Screening crystals of three elements by band gap

The task: find, among 9 crystals of three elements, a crystal whose band gap is 5.1 eV, within 0.1 eV. Each candidate gets its own DD-RSH-CAM calculation in VASP. Before these calculations, we relax the crystal structures with HSE06. Below we list the mean atomic mass of the candidates, known beforehand.

| candidate | structure | mean atomic mass (u) |
|---|---|---|
| BaTiO3 | Amm2 | 47 |
| CaHfN2 | P4/nmm | 62 |
| CdSiAs2 | I-42d | 73 |
| Li6I3N | P-3m1 | 44 |
| TaBiO4 | I4_1/amd | 76 |
| Sr2SiO4 | I4/mmm | 38 |
| Ca2SnO4 | I4/mmm | 38 |
| CaMg2S3 | P-3m1 | 31 |
| CaMg2Se3 | P-3m1 | 54 |

Earlier results for crystals of three elements show that those with a higher mean atomic mass mostly have a smaller band gap. We use this to guide the choice.

Our first choice, CdSiAs2, yields 1.3 eV.

Since the value lies below the target, we move to a lower mean atomic mass and take Sr2SiO4, at 38 u. It yields 7.4 eV.

We fit a straight line to the last two results and read off a mean atomic mass of about 51 u. Next is CaMg2Se3, whose mean atomic mass of 54 u is closest. It gives 3.5 eV.

A linear estimate from the last two results points to a mean atomic mass of about 47 u. We take BaTiO3, at 47 u the closest remaining candidate, and obtain 5.0 eV.

That value matches the target, 5.1 eV, and the search ends after four runs.